**Screening of crystals of space group R-3m that contain oxygen for a target minimum direct gap**

Of 8 crystals of space group R-3m that contain oxygen, one is sought whose minimum direct gap comes to 2.6 eV, within 0.1 eV. Each candidate is calculated in turn with r2SCANh in VASP 6.6.1. All structures come from an earlier relaxation with PBEsol. For each candidate, the mean atomic mass is already available:

| candidate | mean atomic mass (u) |
|---|---|
| BaHgO2 | 92 |
| Sr2CuBrO2 | 58 |
| LiCoO2 | 24 |
| CuPb2BrO2 | 98 |
| HgPbO2 | 110 |
| SrHgO2 | 80 |
| CuScO2 | 35 |
| Zn2Al3InO8 | 32 |

The search is guided by a trend seen in earlier results for crystals of space group R-3m that contain oxygen: where the mean atomic mass is higher, the minimum direct gap is mostly smaller.

The first candidate is Sr2CuBrO2, with a minimum direct gap of 3.8 eV.

To lower the result, a crystal with a higher mean atomic mass is taken: HgPbO2 (110 u). Its result is 2.7 eV.

The result lies within the tolerance, so this crystal is the one sought. The search took two runs.